Progress on finding the share of In replaced by Sn that gives InP (zinc blende) the wanted lattice parameter a

We have been determining, by calculation with GFN1-xTB in tblite, which share of In replaced by Sn gives InP (zinc blende) a lattice parameter a of 5.9682 Å to within 0.0007 Å. Our runs are restricted to 0, 3.7, 6.25 and 12.5 %, which means any answer must come from among these points.

The search opened with a run at 0 %, which gave 5.9748 Å. Since the first result was too high and had come from a setting at the edge of the range, every remaining candidate lay on a single side of it. The search moved to 3.7 %, and this run gave 5.9703 Å. The last two runs, joined by a straight line, point to about 5.4 %. At 6.25 %, the nearest setting we could use, the calculation gave 5.9681 Å. Since this is within the tolerance, the search was complete.